### Identifying a crystal with a specified ionisation energy among films that contain sulfur

Among 13 films that contain sulfur, a crystal is sought whose ionisation energy lies within 0.070 eV of 5.418 eV. The ionisation energy is obtained candidate by candidate from LDA calculations in Quantum ESPRESSO 7.5.

The candidates and their mean nearest-neighbour distances, as known from earlier calculations, are summarised below.

```
candidate           crystal structure                    film  mean nearest-neighbour distance (Å)
ZnCd2Te2S(010)                   Imm2                   8.6 Å                               2.5388
Hg3TeS2(11-20)                   P3m1                   4.3 Å                               2.4929
Si4SO7(110)                         –  12 Å, S at the surface                               1.6338
PbS(001)                    rock salt                  14.6 Å                               2.7973
ZrSO(001)                       P2_13                   8.5 Å                               2.1445
Zn5Se2S3(11-20)                   R3m                   7.6 Å                               2.2778
Pb5SeS4(100)                   I4/mmm                   4.2 Å                               2.6949
Ti3S2O4(001)                        –   9 Å, S at the surface                               1.9115
Zn3Cd2Se2S3(11-20)                R3m                   5.9 Å                               2.3187
Sc2SeS2(100)                    I-4m2                   7.6 Å                               2.4554
PdS2(010)                        Pbca                   5.6 Å                               2.1501
Pb2SeS(110)                    P4/mmm                  11.9 Å                               2.7629
Fe3Se2S4(001)                       –  8 Å, Se at the surface                               2.1500
```

For films that contain sulfur, a larger mean nearest-neighbour distance has mostly been accompanied by a lower ionisation energy in earlier results. This relation is used to direct the search.

The search started from Ti3S2O4(001), for which the calculated ionisation energy is 6.228 eV. As the value is too high, the search moved to a larger mean nearest-neighbour distance, taking Zn5Se2S3(11-20) (2.2778 Å). The outcome was 6.082 eV. Since the value exceeds the target, the next candidate was chosen with a larger mean nearest-neighbour distance. This is Hg3TeS2(11-20), at 2.4929 Å, and the result was 5.446 eV. This crystal is therefore the one sought, and the search is concluded after three runs.